The search covers 15 crystals of space group R3m that contain phosphorus, looking for a minimum optical phonon frequency of 33.65 cm⁻¹ within 1.00 cm⁻¹. I calculated the minimum optical phonon frequency for one candidate at a time, with PBEsol in the unnamed plane-wave code.

The table below lists the mean nearest-neighbour distance for each candidate, as known from earlier calculations.

```
candidate    mean nearest-neighbour distance (Å)
BBiAsP                                      2.16
Ga5SbAsP3                                   2.40
Ga2In3As2P3                                 2.49
In4SbAsP2                                   2.59
CdGeSbP                                     2.53
Ga7Sb2As4P                                  2.46
CdGeBiP                                     2.56
Ga3B2P5                                     2.13
AlGa4As2P3                                  2.38
CdGeAsP                                     2.45
Al6GaP7                                     2.37
GaIn3P4                                     2.47
GaBP2                                       2.07
AlIn4As2P3                                  2.51
AlIn3Sb3P                                   2.59
```

Earlier results for crystals of space group R3m that contain phosphorus show that those with a larger mean nearest-neighbour distance mostly have a lower minimum optical phonon frequency. That gives a sensible way to choose which candidate to try.

The search begins with Ga2In3As2P3. Its minimum optical phonon frequency is 36.56 cm⁻¹. The value is too high. Going to a larger mean nearest-neighbour distance leads to CdGeSbP at 2.53 Å, which gives 26.74 cm⁻¹. A linear estimate from the last two runs gives a mean nearest-neighbour distance of roughly 2.50 Å. The nearest crystal still available is AlIn4As2P3 (2.51 Å), with a result of 33.34 cm⁻¹. This is close enough to the target of 33.65 cm⁻¹, so the search ends here, after three runs.